Among 8 crystals of space group P3m1, one with a minimum direct gap of 2.3 eV, within 0.1 eV, is to be found. Candidates are calculated one by one with mTASK in VASP. The atomic positions and cell shapes come from an earlier relaxation with r2SCAN. The table below lists the candidates with their mean atomic mass, which is already known.

```
candidate   mean atomic mass (u)
Zn5HgSe2S4                 67.81
Ga6SbAs4P                  72.56
ZnCd2S3                    64.40
Zn5CdSe2S4                 60.46
AlGa2Sb2P                  73.49
MgZn5Se2S4                 53.12
Al6SbAs4P                  51.19
Cd3HgS4                    83.26
```

We can be guided by a trend seen before in crystals of space group P3m1: those with a higher mean atomic mass mostly have a smaller minimum direct gap.

Starting with AlGa2Sb2P, we find a minimum direct gap of 1.6 eV. This is too low, so we turn to a crystal with a lower mean atomic mass: Zn5HgSe2S4, with 67.81 u. It gives 2.2 eV. This crystal meets the requirement, and we stop here after two runs.